# Adjusting the pressure to obtain a chosen density for Ti3SbO2 (P-3m1)

The question addressed by these LDA+U calculations in the unnamed code is at which pressure the density of Ti3SbO2 (P-3m1) equals 6.764 g/cm³, within a tolerance of 0.020 g/cm³. Only the settings 0, 3, 6, 9 and 12 GPa were available for the runs.

At 0 GPa, the first calculation gives a value of 6.611 g/cm³. At this point the result is too low. It is known that pressure raises the density. This points the search toward 3 GPa, where the value is 6.720 g/cm³.

The result moved toward the target without reaching it, and we continue to 6 GPa, which yields 6.824 g/cm³. Both neighbouring settings, 3 GPa and 6 GPa, miss the tolerance, although the target of 6.764 g/cm³ lies between their results. The search therefore reports 3 GPa as the closest, with 6.720 g/cm³. Interpolating linearly between the two results gives an estimate of about 4.3 GPa.